For Si8Ge5C3 (Cm), we searched for the biaxial strain in the (001) plane that brings the mean nearest-neighbour distance to 2.12 Å, allowing a deviation of 0.01 Å, using PET-OMat-S as implemented in UPET. Runs are available at -1.2, 0, +1.2 and +2.4 % and at no other settings.

A first run at 0 % returns 2.14 Å. The value so far is too high. Since stretching a crystal usually moves its atoms apart, the next run moved to −1.2 %, which gave 2.12 Å. This is close enough to 2.12 Å to satisfy the tolerance, and the search stops at this point.